We look for a volume per atom of 27.0 Å³, within 0.5 Å³, among 10 crystals that contain tin. Each candidate gets its own PBE+SOC calculation in VASP.

Each candidate's mean atomic mass is already available. The table shows it:

```
candidate,structure,mean atomic mass (u)
Si2GeSn,P3m1,61.88
BaSnO3,cubic perovskite,60.81
SnTe,rock salt,123.16
SnSe,rock salt,98.84
SnC,zinc blende,65.36
LaSn3,Cu3Au type,123.76
Si3Sn,P3m1,50.74
SnO2,fluorite,50.24
SiGe4Sn3,P3m1,84.34
SnPbSeS,R3m,109.24
```

For crystals that contain tin, mean atomic mass and volume per atom mostly rise together in earlier results. A higher mean atomic mass thus points to a larger volume per atom. This rule is limited to crystals that contain tin.

The search begins with SnC. The result is 16.6 Å³. The result is below the target, so we pick a crystal with a higher mean atomic mass. This is SnPbSeS, with 109.24 u. It yields 27.3 Å³. Its result meets the target of 27.0 Å³. This crystal is the answer.